To identify the biaxial strain in the (11-20) plane giving a strain normal to the plane of 3.453 % (tolerance 0.300 %) for CoNiO2 (R-3m), we performed PBE calculations in VASP at several settings. Runs are available at -2.4, -1.2, +1.2 and +2.4 % and at no other settings.

At +1.2 %, the calculated value is -1.411 %.

The current value is too low. As a crystal that is stretched in a plane usually gets thinner across it, the appropriate next setting is -2.4 %, and this yields 3.589 %.

With the target of 3.453 % now matched within the tolerance, the search ends after two runs.